### Setting thickness of a film with (001) faces to obtain a target mean nearest-neighbour distance for KNaTe (Pnma)

The question was which thickness of a film with (001) faces gave KNaTe (Pnma) a mean nearest-neighbour distance of 3.2047 Å, within 0.0030 Å. It was answered with calculations using MACE-MPA-0 in MACE. Runs were possible only at the following settings: 4.6, 9.2, 13.9 and 18.5 Å.

At 18.5 Å, the first run gave 3.2218 Å.
A value that was too high came from the first run, which had used the setting at the end of the range. The search therefore continued with 13.9 Å on the only side left, and this run gave 3.2051 Å.
This was within the tolerance of the target, and the search ended after two runs.